Among 11 crystals that contain lead, we seek one whose transverse speed of sound is 1.016 km/s, to within 0.070 km/s. Each candidate is calculated in turn with PBE, using VASP.

The mean nearest-neighbour distance of each candidate is known from earlier calculations and is listed in the following table.

```
candidate           mean nearest-neighbour distance (Å)
TiSnPb2O6 (P4mm)                                 2.0655
KPb2 (cubic Laves)                               3.5952
TiPbSeO2 (P4/mmm)                                2.2965
NiPtRh2Pb8 (P422)                                2.9274
SnPbTeS (P4/mmm)                                 3.1108
MgPb2Se3 (P-3m1)                                 2.9519
V2Pb2O7 (Fd-3m)                                  2.0147
Sn4PbSe5 (I4/mmm)                                3.0141
FeRu2Pb (Heusler)                                2.7336
GePb3Se4 (Pm-3m)                                 3.0543
BaTi2PbO6 (Fm-3m)                                2.1665
```

The choice is guided by a tendency seen in earlier results for crystals that contain lead: a larger mean nearest-neighbour distance mostly goes with a lower transverse speed of sound.

1. The first candidate is FeRu2Pb. Its transverse speed of sound comes out as 2.374 km/s.
2. The result exceeds the target. We therefore turn to KPb2, whose mean nearest-neighbour distance is larger at 3.5952 Å, and obtain 0.991 km/s.

This crystal is therefore the one sought, and the search ends here.